Screening crystals of three elements by formation energy

The aim is to find, among 8 crystals of three elements, one whose formation energy comes to -0.65 eV/atom, within 0.06 eV/atom. I ran PBEsol in CP2K 2026.2 for one candidate at a time. Here are the candidates with their mean atomic mass, which I had before the search.

| candidate | structure | mean atomic mass (u) |
|---|---|---|
| In2SeS | Pmn2_1 | 85.17 |
| TaPt4Ge | P-6m2 | 172.32 |
| Pd3PtSi4 | R3 | 78.34 |
| ZnAgRe2 | P4/mmm | 136.42 |
| Cu4AgSn | C2 | 80.13 |
| Hf2SiN4 | Pm | 63.01 |
| AlRe2B2 | Cmmm | 84.20 |
| LuIn3O6 | Cm | 61.54 |

In my earlier results for crystals of three elements, those with a higher mean atomic mass mostly also have a higher formation energy. I used this to guide the choice, but only within crystals of three elements.

I started with Cu4AgSn, whose formation energy came out as 0.11 eV/atom.

Too high. I picked LuIn3O6 next, with a lower mean atomic mass of 61.54 u, and obtained -2.01 eV/atom.

The last two results place the target at a mean atomic mass of about 73.47 u on a straight line. Nearest among the remaining crystals is Pd3PtSi4 (78.34 u), which gave -0.44 eV/atom.

The value lies above the target, so I went on to Hf2SiN4, whose mean atomic mass is lower (63.01 u). It gave -1.37 eV/atom.

After four runs, I stopped the search without a match. Judging from the results so far and the rule that guided the search, the wanted crystal should have a mean atomic mass between 63.01 u and 78.34 u, but none of the untried candidates lies in that range. The closest result was that of Pd3PtSi4, at -0.44 eV/atom.